**Candidates from films with (110) faces with a prescribed surface energy**

We sought, among 10 films with (110) faces, a crystal with a surface energy of 0.610 J/m², within 0.020 J/m². The surface energy was calculated for one candidate at a time with PET-MAD-S 1.6+D3(BJ) in UPET 0.3.1. The following table lists, for each candidate, the mean nearest-neighbour distance established in earlier calculations.

| candidate | crystal structure | film | mean nearest-neighbour distance (Å) |
|---|---|---|---|
| ZnTe(110) | zinc blende | 10.9 Å | 2.60 |
| GaAgSe2(110) | I-42d | 4.3 Å | 2.39 |
| NaBr(110) | rock salt | 4.2 Å | 2.80 |
| BaO2(110) | I4/mmm | 8.0 Å | 1.87 |
| AlAgTe2(110) | I-42d | 11.0 Å | 2.62 |
| Ga2BiSb(110) | I-42d | 6.7 Å | 2.67 |
| SrCaSbI(110) | P4/mmm | 16.5 Å | 3.17 |
| GaP(110) | zinc blende | 15.4 Å | 2.33 |
| Ga2AsP(110) | Pmc2_1 | 6.9 Å | 2.33 |
| SrCa2F6(110) | Immm | 6.5 Å | 2.35 |

For films with (110) faces, earlier calculations indicate that the surface energy is mostly lower where the mean nearest-neighbour distance is larger. This relation informed the order in which candidates were examined. We began with Ga2AsP(110), obtaining a surface energy of 0.802 J/m². As the result exceeds the target, we turned to Ga2BiSb(110), whose mean nearest-neighbour distance is larger (2.67 Å). The calculated value is 0.608 J/m². This crystal meets the requirement, and no further candidates were examined.